Adjusting the pressure to reach a set lattice parameter a in GaIn3Se2S2 (P3m1)

We sought the pressure at which the lattice parameter a of GaIn3Se2S2 (P3m1) reaches 3.836 Å to within 0.007 Å, using PBE+D3(BJ) calculations in the unnamed plane-wave code. Runs are available at 0, 1.5, 3 and 6 GPa and at no other settings.

The first run was performed at 0 GPa and gave 3.888 Å.
The current result was too high, and given that pressure usually shortens the lattice parameters, the appropriate next setting was 3 GPa. This run returned 3.814 Å.
A straight line through the last two points reaches the target at about 2.1 GPa. The nearest available setting is 1.5 GPa, which gave 3.849 Å.
Although the target of 3.836 Å is bracketed by the results for 1.5 GPa and 3 GPa, two neighbouring settings, neither lies within the tolerance, so the search stops without a match. The closest result is 3.849 Å, obtained with 1.5 GPa. Interpolating linearly, the target would be reached at roughly 2.1 GPa.